**Which strain along [010] under uniaxial stress brings SiGe3O8 (C2) to the target uniaxial stress?**

This part looks for the strain along [010] under uniaxial stress that gives SiGe3O8 (C2) a uniaxial stress of −0.71 GPa, within 0.08 GPa. All runs use r2SCAN in VASP 6.6.1. We can only run the calculation at -2, -1, +1 and +2 %.

The first run, at +1 %, gives 0.41 GPa. The value so far is too high. Since more stretching needs more tensile stress, the next setting to try is −1 %, which gave −0.38 GPa. The linear estimate from the last two runs is about −1.8 %. The nearest setting we can use is −2 %, and it gives −0.75 GPa. With that, the result is within the tolerance and the search is done.